For WMoO6 (P4/nmm), the question is which biaxial strain in the (001) plane brings the mean nearest-neighbour distance to 1.816 Å, within 0.001 Å. This is answered by calculations with PBE in VASP 6.6.1. Runs are limited to -1, -0.5, 0, +0.5 and +1 %, and no intermediate settings are available.

The first run, at 0 %, gives 1.820 Å.

So far the value is too high. It is known that stretching a crystal usually moves its atoms apart. The search therefore moves to -0.5 %, which gives 1.816 Å. This lies within the tolerance, and the search is complete after two runs in total.